A search was made for the pressure that brought the volume per atom of HgH4C3I2N (P-1) to 15.798 Å³, within 0.200 Å³, using calculations with r2SCAN+D4 in the unnamed code. Only the settings 0, 2, 4 and 8 GPa were accessible to the calculations.

Starting at 4 GPa, the calculation gave a value of 14.584 Å³.

The current value was too low, and because pressure lowers the volume per atom, the search turned to the side this implied. At 2 GPa the result was 15.664 Å³. This value satisfied the tolerance set for the target, and the search finished after two runs in total.